**Selection by formation energy within crystals of space group Cmmm**

The aim of this search is to find which of 12 crystals of space group Cmmm has a formation energy of −0.7811 eV/atom, within 0.1000 eV/atom. The formation energy is calculated for one candidate at a time with r2SCAN in the unnamed code. For each candidate, the mean nearest-neighbour distance has been determined in earlier calculations. These values are as follows.

| candidate | mean nearest-neighbour distance (Å) |
|---|---|
| Hf2VWO8 | 1.9748 |
| SiSn2PbO8 | 1.9224 |
| NaTa2O5 | 2.0754 |
| Ti2SiGe | 2.6042 |
| Al3Ag5 | 2.7363 |
| SrCaZr2O6 | 2.1792 |
| Ba3Co | 3.0054 |
| BaSr2Zr2SnO9 | 2.2268 |
| SrZn2O3 | 2.0343 |
| ZrSiO4 | 1.8477 |
| TaNbMo4 | 2.7457 |
| ZnAu3 | 2.8225 |

Within crystals of space group Cmmm, earlier results suggest that the formation energy is mostly higher where the mean nearest-neighbour distance is larger. The candidates are chosen with this in mind. The first candidate is Al3Ag5, whose formation energy comes out as −0.0247 eV/atom. The result lies above the target. Accordingly, Ti2SiGe was selected, whose mean nearest-neighbour distance of 2.6042 Å is smaller. Its calculation yielded −0.5067 eV/atom. Since the value exceeds the target, the next candidate was chosen with a smaller mean nearest-neighbour distance. This is BaSr2Zr2SnO9, at 2.2268 Å, and the result was −3.2048 eV/atom. The search now ends without a result. According to the results so far and the rule that directed the search, a mean nearest-neighbour distance between 2.2268 Å and 2.6042 Å would be needed. None of the candidates not yet tried has a value in that range. The closest result belongs to Ti2SiGe, with −0.5067 eV/atom.